The goal is the biaxial strain in the (10-10) plane that brings the strain normal to the plane of In6As5N (P31m) to -0.48 %, with a tolerance of 0.08 %. The runs use r2SCAN in the unnamed code. Only the settings -1, -0.5, +0.5 and +1 % are available for runs.

Starting at +1 %, the calculation gives -0.78 %. The value so far is too low. Since a crystal that is stretched in a plane usually gets thinner across it, the search moves to +0.5 %, which gives -0.42 %. The target of -0.48 % is met within the tolerance, so no further run is needed. Interpolating between the runs puts exactly -0.48 % at about +0.583 %.